The task is to find the pressure at which Nb2MoO8 (Cmm2) has a lattice parameter a of 3.7492 Å, within 0.0020 Å. I use r2SCAN calculations in VASP for it. The available runs cover 0, 2.5, 5 and 7.5 GPa, with nothing in between.

Starting at 0 GPa, I get a value of 3.7779 Å. So far the value comes out too high. I choose 2.5 GPa next because pressure usually shortens the lattice parameters, and it gives 3.7627 Å.

A straight line through the last two results points to about 4.7 GPa. I run 5 GPa, the closest setting available, and it gives 3.7483 Å. It falls within the tolerance, which ends the search after three runs.